**Finding a suitable Young's modulus among crystals of space group P2/c**

The aim is to find, among 9 crystals of space group P2/c, a crystal with a Young's modulus of 229.7 GPa, allowing 10.0 GPa. Calculations with PET-OMAD-S in UPET are done for one candidate after another. For each candidate, the table below lists the formation energy obtained in earlier calculations.

```
candidate  formation energy (eV/atom)
TaAsP                          -0.633
SrCaSi4                        -0.424
CsKPtC2                        -0.036
SiGeSn2                         0.156
Ta2Pd5Ir5                      -0.369
HfTiSi4                        -0.626
TaNbSb4                        -0.261
Mg2ZnSi2                        0.055
YScAlN3                        -1.609
```

For crystals of space group P2/c, earlier results indicate that the Young's modulus is mostly lower where the formation energy is higher. This relation helps in choosing which candidate to try.

1. The first candidate is SiGeSn2, and its Young's modulus comes out as 50.5 GPa.
2. That falls short of the target, which points to a lower formation energy. The next candidate is HfTiSi4 (-0.626 eV/atom), and it yields 227.9 GPa.

This crystal is therefore the one being looked for, and the search stops.